At which biaxial strain in the (100) plane does the minimum direct gap of Ga3InSe4 (Cm) reach 0.83 eV, within 0.03 eV? Calculations with optB88-vdW in CP2K are used to find out. The geometries come from an earlier relaxation with r2SCAN+D3(BJ). The available settings are limited to -1.6, -0.8, 0 and +0.8 %.

The search opens with a run at -1.6 %. The result is 0.99 eV. Run one used an extreme setting, and its value was too high. That leaves settings on one side only, and -0.8 % comes next, giving 0.81 eV. This is close enough to 0.83 eV, and the search ends.